A search of crystals of two elements for a prescribed elastic constant C44

Among 10 crystals of two elements, we seek a crystal whose elastic constant C44 equals 94.4 GPa to within 3.0 GPa. Candidates are calculated one after the other with PET-OMAD-S, using UPET 0.3.1.

Values of the volume per atom are available for every candidate from prior calculations. They are given in the table.

| candidate | volume per atom (Å³) |
|---|---|
| MgSe (rock salt) | 20.2 |
| WP (I4_1md) | 14.3 |
| Ca2As (I4/mmm) | 26.4 |
| RbF (rock salt) | 22.1 |
| Ge2C (Fd-3m) | 14.3 |
| Si5C3 (P-43m) | 12.5 |
| ScAu4 (I4/m) | 17.2 |
| RhSn2 (fluorite) | 21.0 |
| BaCl2 (fluorite) | 31.7 |
| Na3As (P6_3/mmc) | 24.9 |

Within crystals of two elements, those with a larger volume per atom have in earlier results mostly shown a lower elastic constant C44. The next candidate is chosen with this in mind. For Si5C3, the first candidate, the calculation gives 134.9 GPa. Since the value is too high, the search moves to a larger volume per atom and takes ScAu4 (17.2 Å³), which yields 66.9 GPa. The value lies below the target. Choosing a smaller volume per atom, the next candidate is WP at 14.3 Å³, giving 93.4 GPa. The crystal sought has thereby been found, after three runs in total.